Goal: a density of 5.0 g/cm³ (tolerance 0.1 g/cm³) among 8 crystals of space group Pnma. Method: MACE-MPA-0 in MACE 0.3.16, one candidate per run.

Below, each candidate is shown with its mean atomic mass, known in advance.

\begin{tabular}{lr}
\hline
candidate & mean atomic mass (u) \\
\hline
GaInO3 & 46.51 \\
GeF2 & 36.88 \\
CaHfO3 & 53.31 \\
HfCrC & 80.83 \\
MgAuP & 84.08 \\
CdTiO3 & 41.65 \\
ZrP2 & 51.06 \\
MoSiGe & 65.55 \\
\hline
\end{tabular}

Earlier results for crystals of space group Pnma link the two properties: a higher mean atomic mass mostly means a higher density. I pick the candidate accordingly.

I started with HfCrC and obtained 10.3 g/cm³.

To bring the value down, I picked GeF2, with a lower mean atomic mass (36.88 u), and got 3.3 g/cm³.

From a straight line through the last two results, the target lies at a mean atomic mass of about 47.55 u. The run for GaInO3, the nearest remaining candidate at 46.51 u, gave 7.1 g/cm³.

By a linear estimate from the last two results, the target corresponds to a mean atomic mass near 41.19 u. The closest candidate left is CdTiO3, at 41.65 u. It gave 6.1 g/cm³.

After four runs, I am ending the search without a match. Based on the results so far and the rule guiding the search, the crystal I am looking for should have a mean atomic mass between 36.88 u and 41.65 u, but none of the untried candidates falls in that range. The closest result was that of CdTiO3, with 6.1 g/cm³.